Here I determine, with PBE calculations in the unnamed plane-wave code, the share of Fe replaced by Al at which Fe4Co (I4/m) has a net spin moment per atom of 2.065 μB within 0.100 μB. I can give results for 0, 25, 50 and 75 % only, since these are the settings at which runs are possible.

The run at 25 % comes first and gives 1.628 μB.
The result lies below the target, but the direction is not yet clear from one run, so I try 75 %. That gives 0.433 μB.
A linear estimate gives about 7 %. The nearest setting to that is 0 %, where the result is 2.348 μB.
I could not find a setting within the tolerance. 0 % and 25 % are adjacent settings whose results bracket 2.065 μB, yet both miss it. 0 % comes closest, at 2.348 μB. Interpolating linearly between them puts the target at about 10 %.